The aim is to find the pressure at which InAu2 (P6_3/mmc) has a lattice parameter c of 5.64 Å, within 0.01 Å. The lattice parameter c is calculated with r2SCAN in VASP 6.6.1. The available settings are limited to 0, 5, 10 and 15 GPa.

The first run, at 0 GPa, gives 5.78 Å. The value so far is too high. Since pressure usually shortens the lattice parameters, the next setting is 10 GPa, which gives 5.64 Å. The result lies within the tolerance, so the search stops here.